The task is set for VSn2 (P6_422). At which strain along [0001] under uniaxial stress does its volume per atom come to 19.29 Å³, within 0.02 Å³? Calculations with PBEsol in GPAW are used to answer this. Available settings: 0, +1.2, +2.4 and +3.6 %. No other settings can be run.

The search is started at 0 %. The result is 19.04 Å³.

+1.2 % is chosen next. The reason is that the current value is too low and stretching a crystal usually gives it more volume. The run at +1.2 % gives 19.17 Å³.

From a linear estimate, the target is expected near +2.3 %. So +2.4 % is used, as the closest setting. The result is 19.30 Å³.

The tolerance is met, so no further runs are needed.

The table below lists each run from the text above. The order is that in which the runs were made.

\begin{tabular}{lr}
\hline
strain (\%) & volume per atom (Å³) \\
\hline
0 & 19.04 \\
1.2 & 19.17 \\
2.4 & 19.30 \\
\hline
\end{tabular}